Using Quantum ESPRESSO 7.5 with PBE, we determine the share of S replaced by O at which the lattice parameter a of ZnS (zinc blende) comes to 5.4626 Å, allowing a tolerance of 0.0400 Å. Runs are limited to 0, 25, 75 and 100 %, and no intermediate settings are available.

The initial calculation at 25 % yields 5.2351 Å.
Because this is below the target and one run cannot show the trend, a second run at 0 % is needed. It yields 5.4390 Å.
The result is within the tolerance of the target value, so no further runs are needed.